This section searches 8 films that contain tellurium for one whose ionisation energy is 5.03 eV, within 0.02 eV. Each candidate is calculated separately with PBE+D3 in VASP. The crystal structures were relaxed beforehand with PBEsol, a different method from the one used for these values. Values of band gap from earlier calculations are available for all candidates and are given below.

\begin{tabular}{lrrr}
\hline
candidate & crystal structure & film & band gap (eV) \\
\hline
TeO2(001) & P4\_32\_12 & 5.6 Å & 1.2 \\
HgZnTe2(11-20) & R3m & 6.7 Å & 1.1 \\
InAuTe2(11-20) & R3m & 9.1 Å & 0.8 \\
MgZnHgTe3(11-20) & P3m1 & 11.2 Å & 1.3 \\
Cd5TeSe2S2(100) & I-4m2 & 8.6 Å & 1.1 \\
ZnSnTeC(11-20) & R3m & 7.6 Å & 0.5 \\
Zn2CdTe2Se(11-20) & P3m1 & 8.5 Å & 1.7 \\
BaTe3(100) & P-42\_1m & 15.8 Å & 0.9 \\
\hline
\end{tabular}

For films that contain tellurium, a larger band gap has in earlier results usually been accompanied by a higher ionisation energy. The next candidate was selected accordingly. For the first candidate, BaTe3(100), the ionisation energy comes out as 4.95 eV. To raise the result, a candidate with a larger band gap is selected: HgZnTe2(11-20) (1.1 eV), giving 5.02 eV. This crystal is therefore the one sought.